We searched for the share of Cl replaced by H that brought the effective hole mass of NaCl (rock salt) to 1.47 mₑ, within 0.01 mₑ, using rSCAN calculations performed with GPAW. These calculations were performed on structures previously relaxed with PBEsol. The grid of settings comprised 0, 50, 75 and 100 % only.

At 50 %, the initial calculation yielded 1.38 mₑ. A second run was needed to determine the direction, because the value was too low. At 75 % it gave 1.47 mₑ. The result met the target of 1.47 mₑ within the tolerance, so no further runs were made.